Finding the pressure that gives MgAu (CsCl type) a chosen Fermi velocity

Calculations with AM05 in SIESTA 5.4.2 are used to find the pressure at which the Fermi velocity of MgAu (CsCl type) comes to 13.786 ×10⁵ m/s, within 0.020 ×10⁵ m/s. Calculations can be run only at the settings 0, 5, 10 and 15 GPa, so the answer has to be taken from among these values.

The search starts at 15 GPa, with a result of 14.013 ×10⁵ m/s. The first run used a setting at one end of the available range, and its result was too high. Only settings on one side of it remain, so the next run uses 5 GPa, which gives 13.838 ×10⁵ m/s. A linear estimate from the last two results places the target near 2.0 GPa, so the next run is at 0 GPa, the closest setting. It gives 13.744 ×10⁵ m/s. Since the results for 0 GPa and 5 GPa bracket 13.786 ×10⁵ m/s but neither is within the tolerance, no available setting meets the target. The closest result, 13.744 ×10⁵ m/s, comes from 0 GPa. A linear estimate between the two puts the target at approximately 2.2 GPa.

The runs described so far are gathered below, listed in the order in which they were performed.

```json
[
  {"pressure (GPa)": 15, "mean Fermi velocity (×10⁵ m/s)": 14.013},
  {"pressure (GPa)": 5, "mean Fermi velocity (×10⁵ m/s)": 13.838},
  {"pressure (GPa)": 0, "mean Fermi velocity (×10⁵ m/s)": 13.744}
]
```